# Crystals of space group R-3c that contain oxygen: search by volume per atom

The goal is a volume per atom of 13.16 Å³, within 0.20 Å³, among 11 crystals of space group R-3c that contain oxygen. We calculate candidates one by one with SevenNet-0+D3(BJ) in SevenNet 0.13.0.

The table lists the mean atomic mass of each candidate, which is already known.

| candidate | mean atomic mass (u) |
|---|---|
| NaSr3SbO6 | 45.78 |
| LiTaO3 | 47.18 |
| In2O3 | 55.53 |
| NaSr3BiO6 | 53.71 |
| LiNO3 | 13.79 |
| LuScO3 | 53.58 |
| CdCO3 | 34.48 |
| Rh2O3 | 50.76 |
| LaAlO3 | 42.78 |
| Al2O3 | 20.39 |
| YAlO3 | 32.78 |

Earlier results for crystals of space group R-3c that contain oxygen show that those with a higher mean atomic mass mostly have a larger volume per atom. We use this to guide the choice.

For LiTaO3, the first candidate, we get 10.71 Å³. This is too low, so we move to a crystal with a higher mean atomic mass: In2O3, with 55.53 u. It gives 13.05 Å³. That makes this crystal the one we want, and we stop here.